At which pressure does the lattice parameter a of Mg2Pb (antifluorite) reach 6.72 Å, within 0.01 Å? Calculations with r2SCAN in VASP answer this. Calculations are available only at the following settings: 0, 2, 4 and 6 GPa.

Starting at 0 GPa, the run gives 6.82 Å. The value so far is too high. Since pressure usually shortens the lattice parameters, the next run moves to 2 GPa, which gives 6.72 Å. Here the result meets the tolerance, and the search ends.